# Which of the sheets that contain sulfur has the minimum direct gap we want

Which of these 15 sheets that contain sulfur has a minimum direct gap of 3.239 eV, within 0.090 eV? We'll check them one by one, using PBE+D3(BJ) in the unnamed plane-wave code.

Here is what earlier calculations give for the mean nearest-neighbour distance of each candidate.

```
candidate                       form  mean nearest-neighbour distance (Å)
WSeS                        5 layers                               2.4524
Al2SeS                  single layer                               2.3847
PtS2                        3 layers                               2.3920
InBi2SbTe4S2            single layer                               2.8735
HfSeS                       3 layers                               2.5850
Zr3Hf2S10               single layer                               2.5516
WMoS4                       2 layers                               2.4032
Ga4In2SeS5                  2 layers                               2.4050
SiS2                        3 layers                               2.1392
SnS2          turned 180°, S over Sn                               2.5837
GeSnSe3S                    2 layers                               2.5450
Sb2S3                       3 layers                               2.5333
GeSnSe2S2                   2 layers                               2.5250
In6TeSe2S3                  2 layers                               2.6175
Sb4Te3S3                single layer                               2.7526
```

Earlier results for sheets that contain sulfur show a pattern. Those with a larger mean nearest-neighbour distance mostly have a smaller minimum direct gap. We use that to pick the next candidate.

Start with GeSnSe2S2. It comes out at 0.348 eV.

The value is too low, so we move to a smaller mean nearest-neighbour distance. We take SiS2 (2.1392 Å) and get 3.219 eV.

So this is the crystal we were looking for.